### Selecting from crystals of space group R-3m by formation energy

We look among 13 crystals of space group R-3m for one with a formation energy of -0.829 eV/atom, within 0.080 eV/atom. The formation energy is calculated for one candidate at a time, with PBEsol in Quantum ESPRESSO. For each candidate, the known mean atomic mass is given below.

```
candidate	mean atomic mass (u)
CaLa2HfZn4	94.74
TiNbC2	41.20
AlNi2Cu4Pt	74.20
CuPt	129.31
Hf2WMo2C5	79.28
YAl2CNO	30.81
Hf2Cr3CN4	58.10
BaZnF4	46.45
FePt	125.46
Ti4C3N	30.19
HfTaSi2	103.90
Zr4MoN5	53.09
AlInO2	43.45
```

For crystals of space group R-3m, mean atomic mass and formation energy mostly rise together in earlier results. A higher mean atomic mass therefore suggests a higher formation energy. For AlInO2, the first candidate, the formation energy is -2.042 eV/atom. Below the target, the search moves to a higher mean atomic mass and takes CaLa2HfZn4 (94.74 u). This gives -0.164 eV/atom. A linear estimate from the last two results points to a mean atomic mass near 76.58 u. The closest remaining candidate is AlNi2Cu4Pt (74.20 u). Its result is -0.127 eV/atom. AlNi2Cu4Pt breaks the rule of thumb. Its result lies further from the target. Other factors besides mean atomic mass matter. The search continues. Since the value is too high, we try BaZnF4. Its mean atomic mass of 46.45 u is lower. The result is -2.898 eV/atom. By a straight line through the last two points, the target lies near a mean atomic mass of 67.17 u. We take Hf2Cr3CN4, with 58.10 u, and obtain -0.847 eV/atom. The tolerance is met. The search is complete after five runs.